Mean nearest-neighbour distance of NiPtSiGe (Pm) as a function of biaxial strain in the (100) plane

For NiPtSiGe (Pm), we look for the biaxial strain in the (100) plane at which the mean nearest-neighbour distance equals 2.399 Å within a tolerance of 0.001 Å. The answer is found by running PBE calculations in CP2K 2026.2 at several settings. Runs can be carried out at 0, +1, +2 and +3 % and at no other settings.

A first calculation at 0 % returns 2.381 Å. The result up to here was too low. Given that stretching a crystal usually moves its atoms apart, the appropriate next setting was +2 %, and it gave 2.393 Å. Drawing a straight line through the two most recent results puts the target at about +3.0 %. The closest setting that can be used is +3 %, which gives 2.399 Å. This is within the tolerance of the target, so the search ended here after three runs.

The runs described above are summarised in the table that follows, listed in the order in which they were run.

| strain (%) | mean nearest-neighbour distance (Å) |
|---|---|
| 0 | 2.381 |
| 2 | 2.393 |
| 3 | 2.399 |